Using r2SCAN in VASP, we determined the pressure required for the volume per atom of CaZrO3 (cubic perovskite) to equal 13.94 Å³ within 0.02 Å³. Runs are available at 0, 1.5, 3 and 4.5 GPa and at no other settings.

At 3 GPa, the initial run gave a value of 13.69 Å³.

The value obtained so far was too low. Since pressure lowers the volume per atom, the next run used 1.5 GPa, which gave 13.81 Å³.

A straight line through the last two points reaches the target at about -0.1 GPa. The nearest available setting is 0 GPa, which gave 13.93 Å³.

The result is within the tolerance, and no further runs were needed. In total the search took three runs.

For reference, the runs described above are summarised below in chronological order.

| pressure (GPa) | volume per atom (Å³) |
|---|---|
| 3 | 13.69 |
| 1.5 | 13.81 |
| 0 | 13.93 |